The transverse speed of sound of Al3As2P (Cm) as the share of As replaced by Sb is varied

The task is to find the share of As replaced by Sb at which Al3As2P (Cm) has a transverse speed of sound of 3.207 km/s, to within 0.020 km/s, using calculations with PET-OMAD-S in UPET. The set of possible settings is fixed: runs can be made at 0, 25, 50 and 75 %, but not at any other value.

Our first run is at 75 %, and it comes out at 2.964 km/s. Run one took an extreme setting and fell short. Settings on one side are all that is left. Trying 50 % gives 3.061 km/s. Since the last step helped but fell short, we take a further step to 25 %. The result is 3.210 km/s. This meets the target of 3.207 km/s within the tolerance, and the search is complete. Interpolated between the runs, the setting for exactly 3.207 km/s comes out at around 25.5 %.